**The maximum gap near the Fermi level of point defects in crystals that contain aluminium: looking for a target value**

Which of 11 point defects in crystals that contain aluminium has a maximum gap near the Fermi level of 1.48 eV, within 0.05 eV? To find out, the maximum gap near the Fermi level was calculated for one candidate after another with PBEsol in GPAW.

The following table shows the change in volume per atom of each candidate, which was obtained in earlier calculations.

```
candidate   crystal structure                      defect  change in volume (%)
Al4AsP3                    Pm                    12.5% Zn                −0.612
AlGa2As3                   Cm  Mg-doped, cell of 24 atoms                 1.146
Al2GaInSe6                 P1                    16.7% Ti                 0.601
Ga3AlAs4                 Pmm2                    16.7% Si                −0.003
AlGaIn2S6                  R3  Pb-doped, cell of 30 atoms                 1.447
Cs2NaAlCl6              Fm-3m  Cu-doped, cell of 40 atoms                 0.601
Sc4AlInN6                  Cm                    12.5% Cd                 1.305
AlIn2As3                 Imm2  Cd-doped, cell of 30 atoms                 1.105
AlInAsP                  P3m1  Pb-doped, cell of 36 atoms                 2.212
AlInP2                  P-4m2                      25% Sn                 0.729
Al2B3P5                    Cm  Si-doped, cell of 30 atoms                 2.616
```

Earlier results for point defects in crystals that contain aluminium show that those with a larger change in volume per atom mostly have a smaller maximum gap near the Fermi level, and this was used to guide the choice of candidates.

1. First, AlInP2 with 25% Sn was calculated, and the result is 0.62 eV.
2. As this is too low, a crystal with a smaller change in volume per atom was needed, and Al4AsP3 with 12.5% Zn, at −0.612 %, gives 1.50 eV.

This is close enough to 1.48 eV to meet the tolerance, so this crystal is the one that was wanted.